Target: a minimum direct gap of 4.93 eV ± 0.02 eV for SiGeO4 (Cmmm). Setting varied: strain along [010] under uniaxial stress. Method: G0W0@PBEsol in VASP. Before the property calculations, each structure was relaxed with PBE. Runs are available only at 0, +1, +2 and +3 %.

The search starts at 0 %, where the value is 5.08 eV.

With the first run at an end of the range and its result too high, the remaining candidates lie on one side. +1 % is run next and gives 4.97 eV.

The last step went the right way but not far enough, so the next run is at +2 %. It gives 4.87 eV.

The target of 4.93 eV lies between the results for the neighbouring settings +1 % and +2 %, but neither is within the tolerance. The closest is +1 %, with 4.97 eV. A straight line between the two results reaches the target at about +1.4 %.

The table below lists all runs described above in the order in which they were made.

| strain (%) | minimum direct gap (eV) |
|---|---|
| 0 | 5.08 |
| 1 | 4.97 |
| 2 | 4.87 |